The aim is to find, among 13 crystals that contain lutetium, one with a band gap of 1.441 eV, within 0.200 eV. Candidates are calculated one by one with r2SCAN+rVV10 in VASP 6.6.1. From earlier calculations, the candidates have the following volumes per atom:

| candidate | structure | volume per atom (Å³) |
|---|---|---|
| LuAlGaN3 | Imm2 | 10.4 |
| LaLuAl2O6 | Imm2 | 10.4 |
| LuZr | WC type | 25.5 |
| LaLuAl2O6 | P-3m1 | 12.3 |
| Lu2MgO4 | I4/mmm | 11.4 |
| Lu2MgIn | Heusler | 24.4 |
| LaLuAl2O6 | P4/mmm | 10.2 |
| LuN | rock salt | 13.1 |
| LuGaO3 | P6_3/mmc | 12.8 |
| LuYGaN3 | Imm2 | 12.5 |
| Lu2Al3Fe | R-3m | 18.2 |
| Lu2Pd2Pb | P4/mbm | 21.1 |
| Lu2MgAl | Heusler | 22.8 |

Earlier results for crystals that contain lutetium show that a larger volume per atom mostly goes with a smaller band gap. This guides the choice.

The first run, on Lu2MgO4, yields 3.873 eV. This is too high, so the next candidate has a larger volume per atom: Lu2Al3Fe, at 18.2 Å³. It gives 0.000 eV. This is too low, so the next candidate has a smaller volume per atom: LuN, at 13.1 Å³. It gives 0.573 eV. The value falls short of the target, which points to a smaller volume per atom. LaLuAl2O6 (P-3m1), with 12.3 Å³, gives 3.902 eV. The value exceeds the target, which points to a larger volume per atom. LuGaO3, with 12.8 Å³, gives 1.521 eV. This crystal is the one sought, and the search ends.